This section identifies which of 11 crystals of space group R3 that contain oxygen reaches a volume per atom of 10.9 Å³ to within 0.2 Å³. Each candidate is calculated in turn with PET-OMat-S in UPET.

Below, each candidate is listed with its known mean atomic mass.

```
candidate,mean atomic mass (u)
ScAlBi2O6,59
Fe2RuBiO6,52
ScGaBi2O6,63
ScAl2RuO6,30
LaRu2SbO6,56
ScBBi2O6,57
CrFe3O6,32
VIn3O6,49
LaScBi2O6,70
TiFe2RuO6,36
Li2HfWO6,47
```

Earlier results for crystals of space group R3 that contain oxygen show that those with a higher mean atomic mass mostly have a larger volume per atom. This guides the choice of candidates.

The first candidate is ScAl2RuO6, with a calculated volume per atom of 10.0 Å³.

Being below the target, the result calls for a higher mean atomic mass. The next candidate, TiFe2RuO6 at 36 u, gives 10.7 Å³.

This matches the target of 10.9 Å³, so the search ends with this crystal.